Using the unnamed code with r2SCAN, the net spin moment per atom is calculated for one candidate at a time, to find which of 9 crystals of space group P4/nmm has a value of 2.02 μB, within 0.04 μB. The table below lists the density of states near the Fermi level of each candidate, taken from earlier calculations.

| candidate | DOS within 0.2 eV of the Fermi level (states/eV per atom) |
|---|---|
| CrWSbO | 0.4 |
| NiRuGe | 0.5 |
| SrMnPF | 0.4 |
| CaMnPF | 0.4 |
| DyTiSi | 2.4 |
| VAu | 0.6 |
| NaMnP | 0.5 |
| CrWAsO | 0.3 |
| CrWPO | 0.3 |

For crystals of space group P4/nmm, previous calculations suggest that a higher density of states near the Fermi level usually goes together with a larger net spin moment per atom. The search made use of this trend.

The first calculation is for SrMnPF and gives 0.98 μB. The value is too low. The next choice is therefore DyTiSi, which has a higher density of states near the Fermi level of 2.4 states/eV per atom, and its result is 2.04 μB. The result is within the tolerance, which means this crystal is the answer, found after two runs.